A mean nearest-neighbour distance of 1.92 Å, to within 0.02 Å, is sought among 13 crystals that contain tungsten. Each candidate in turn is calculated with BLYP in SIESTA 5.4.2.

The mean atomic mass of each candidate is already known and is listed below.

| candidate | structure | mean atomic mass (u) |
|---|---|---|
| ZrHfW2C4 | C2/m | 86 |
| WMoO6 | P4mm | 47 |
| W2MoO9 | P-3m1 | 51 |
| ZrTiW2C4 | C2/m | 69 |
| W2SO9 | Cmmm | 45 |
| TaW3N4 | Amm2 | 99 |
| TaWC2 | P-6m2 | 97 |
| CrOsW2O12 | Imm2 | 50 |
| NbW | Cmmm | 138 |
| ZrNbW2C4 | C2/m | 75 |
| WSnO5 | I4mm | 55 |
| WC | WC type | 98 |
| HfWO4 | P4/mmm | 71 |

Earlier results for crystals that contain tungsten show that those with a higher mean atomic mass mostly have a larger mean nearest-neighbour distance. This trend, which holds for crystals that contain tungsten, guides the choice of candidates.

Beginning with TaW3N4, the result is 2.23 Å.

Too high, so the search moves to a lower mean atomic mass. ZrTiW2C4, at 69 u, yields 2.19 Å.

Since the result exceeds the target, W2SO9 is chosen next for its lower mean atomic mass of 45 u. Its value is 1.82 Å.

A linear estimate based on the last two results puts the required mean atomic mass at about 51 u. The nearest candidate left is W2MoO9, with 51 u, and the calculation gives 1.93 Å.

The crystal sought has therefore been found, after four runs.